Finding the share of Sb replaced by As that gives Al3GaSb4 (P-43m) the desired longitudinal speed of sound

At which share of Sb replaced by As does the longitudinal speed of sound of Al3GaSb4 (P-43m) come to 4.85 km/s, within 0.05 km/s? The question was answered with PET-MAD-S 1.6 calculations carried out in UPET. Runs are available at 0, 25, 50, 75 and 100 % and at no other settings, which means the setting in question can only be one of these.

The initial run is made at 25 % and gives 4.60 km/s.

Being too low, this value calls for a second run to settle the direction, made at 50 % and giving 4.85 km/s.

This lies within the tolerance, so the search ends here after two runs.